Strain along a shortest lattice vector under uniaxial stress needed for a chosen electron affinity in ScBiTe2Se (single layer)

Goal: find the strain along a shortest lattice vector under uniaxial stress that gives ScBiTe2Se (single layer) an electron affinity of 4.700 eV, to within 0.005 eV. Each run is an AM05 calculation in SIESTA. The relaxed structures come from PBEsol. The search is limited to 0, +1.2, +2.4 and +4.8 %. Runs at other settings are not possible.

A first calculation at 0 % returns 4.652 eV. The first run used an end setting and gave a value that was too low. Only settings on one side remain. The next is +2.4 %, which gives 4.697 eV. The result meets the tolerance. We stop here.